The task is to find the strain along [110] under uniaxial stress at which NiAg3 (P4/mmm) has a mean nearest-neighbour distance of 2.7471 Å, to within 0.0006 Å. Calculations with EAM, run in LAMMPS 22 Jul 2025, are used for this. Only the settings -1.5, -1, -0.5 and 0 % can be computed.

We begin at -1.5 %, which yields 2.7346 Å. The current value is too low, and stretching a crystal usually moves its atoms apart. Accordingly, -0.5 % is chosen next. It gives 2.7427 Å. From a linear estimate based on the last two runs, the target should be reached at roughly +0.04 %. The nearest available setting is 0 %, so the next run is made there. It gives 2.7469 Å. The result lies within the tolerance of the target value, and the search stops after three runs.